**Mean nearest-neighbour distance of NbP (I4_1md) as a function of biaxial strain in the (001) plane**

The question is what biaxial strain in the (001) plane brings the mean nearest-neighbour distance of NbP (I4_1md) to 2.526 Å, give or take 0.001 Å. It is settled by PBEsol calculations in the unnamed code. No setting other than -0.5, 0, +0.5 and +1 % can be run.

A first run is made at 0 %. It gives 2.519 Å. So far the result is too low. It is known that stretching a crystal usually moves its atoms apart. The search therefore moves to +1 %, which gives 2.526 Å. The result is within the tolerance. The search is complete after two runs.